At what biaxial strain in the (001) plane does the maximum atomic spin moment of Ba2MnCdO4 (P4/mmm) reach 2.32 μB, within 0.01 μB? Calculations with PBEsol in Quantum ESPRESSO were used to find out. Calculations are available only at the following settings: -2.4, -1.2, 0, +1.2 and +2.4 %.

The first run, at +2.4 %, gives 2.37 μB. The first run sat at one end of the available settings and its value came out too high. That leaves only the settings on one side, so the next run uses 0 %, which gives 2.33 μB. The search is finished: the result lies within the tolerance, reached in two runs.